Among 14 crystals that contain aluminium, we seek one with a Young's modulus of 160.49 GPa (within 10.00 GPa). Candidates are calculated singly, with MACE-MPA-0 in MACE 0.3.16, until one meets this. Each candidate's formation energy, known from earlier work of this kind, is given in the table that follows.

```
candidate	formation energy (eV/atom)
TaAlRu2 (Heusler)	-0.729
AlGaIn2O4 (P-31m)	-1.857
ZnAl2Ni (P2_1/m)	-0.247
Mn2AlInCo4 (R-3m)	-0.155
Al7Si7Ge2 (P3m1)	0.258
Al3NiRhRu (P4mm)	-0.824
ZrAl2PbO6 (P4/mmm)	-2.613
Li3AlGa2O6 (Cm)	-2.194
Al6NiAg3 (P-3m1)	-0.101
AlGaBi2 (Pmc2_1)	0.038
LaLuAl2O6 (P-3m1)	-3.329
ZnAl3In (P-1)	0.108
AlInP6O18 (P1)	-2.388
AlNiCu (Imma)	-0.173
```

Within crystals that contain aluminium, earlier calculations suggest that a higher formation energy usually comes with a lower Young's modulus. That tendency guides which candidate is tried next. Starting with AlInP6O18, we obtain a Young's modulus of 106.96 GPa. Since the value falls short of the target, the next candidate should have a lower formation energy. This is LaLuAl2O6, at -3.329 eV/atom, which yields 159.39 GPa. This is the crystal that was sought, so the search stops after two runs.